Here the task is to find the biaxial strain in the (0001) plane that brings the in-plane stress of GaInCu2O4 (P-3m1) to -2.452 GPa, with a tolerance of 0.500 GPa. The runs are done with PBE in the unnamed code. My calculations are limited to the following settings: -2.4, -1.2, +1.2 and +2.4 %.

At +2.4 % I obtain 4.356 GPa. Since the value is too high and more stretching needs more tensile stress, I shift to +1.2 %. The result there is 2.286 GPa. A straight line through the last two runs reaches the target at about -1.5 %. The nearest setting available is -1.2 %, which gives -2.511 GPa. This is close enough to the target of -2.452 GPa, and the search ends after three runs.

All the runs I went through are set out below in the order in which they were done.

```
strain (%)  in-plane stress (GPa)
2.4                         4.356
1.2                         2.286
-1.2                       -2.511
```